Searching crystals that contain hafnium for a target c-axis Drude plasma energy

Among 14 crystals that contain hafnium, we seek one whose c-axis Drude plasma energy equals 6.465 eV within 0.200 eV. The c-axis Drude plasma energy is computed with PBEsol in GPAW 26.7.0, for a single candidate per run. Previous calculations provide the volume per atom of all candidates, and we summarise them in the table that follows.

<table>
<tr><th>candidate</th><th>volume per atom (Å³)</th></tr>
<tr><td>HfRuN (P3m1)</td><td>13.160</td></tr>
<tr><td>Hf2Ag (I4/mmm)</td><td>19.951</td></tr>
<tr><td>Hf2PC (R-3m)</td><td>14.828</td></tr>
<tr><td>HfTaC2 (P4/mmm)</td><td>11.559</td></tr>
<tr><td>HfTiGe2 (P4/mmm)</td><td>18.305</td></tr>
<tr><td>HfTaCN (P3m1)</td><td>11.238</td></tr>
<tr><td>Hf2Au (I4/mmm)</td><td>19.910</td></tr>
<tr><td>HfTiSi2 (P4/mmm)</td><td>17.512</td></tr>
<tr><td>HfTiWC3 (P3m1)</td><td>10.759</td></tr>
<tr><td>HfTi (WC type)</td><td>19.343</td></tr>
<tr><td>HfTiCN (P3m1)</td><td>10.842</td></tr>
<tr><td>Hf2CN (R3m)</td><td>15.028</td></tr>
<tr><td>HfMoN (P3m1)</td><td>13.477</td></tr>
<tr><td>Hf2Hg (I4/mmm)</td><td>21.090</td></tr>
</table>

Earlier results for crystals that contain hafnium show that those with a larger volume per atom mostly have a lower c-axis Drude plasma energy. This guides the choice of the next candidate.

1. For HfTi, the first candidate, the c-axis Drude plasma energy is 3.701 eV.
2. The result is below the target. We therefore choose a candidate with a smaller volume per atom, namely HfTaC2 (P4/mmm) (11.559 Å³), and obtain 6.845 eV.
3. A straight line through the last two results puts the target at a volume per atom of about 12.500 Å³. Of the remaining candidates, HfRuN (13.160 Å³) comes nearest. It gives 5.643 eV.

After three runs, the search comes to an end without finding the crystal. With a target of 6.465 eV, the results and the guiding rule narrow the volume per atom to the range from 11.559 Å³ to 13.160 Å³. None of the candidates not yet computed lies inside it. The result closest to the target was that of HfTaC2 (P4/mmm), at 6.845 eV.